## Finding the strain along [11-20] under uniaxial stress at which WSeS (P-3m1) reaches a given minimum direct gap

The question is this. At which strain along [11-20] under uniaxial stress does the minimum direct gap of WSeS (P-3m1) reach 1.84 eV, within 0.01 eV? Calculations with MS2 in GPAW will answer it. The crystal structures had been relaxed beforehand with PBE+D3(BJ). Only the settings -1.5, -0.75, 0, +0.75 and +1.5 % can be computed. Values between them are not available.

A first calculation at 0 % yields 1.76 eV.
The result lies too low. A single run cannot tell us the direction. A second run at +1.5 % gives 1.68 eV.
A linear estimate from the last two results points to about -1.50 %. We take the closest setting, -1.5 %, and obtain 1.84 eV.
That value falls within the tolerance, and the search stops here.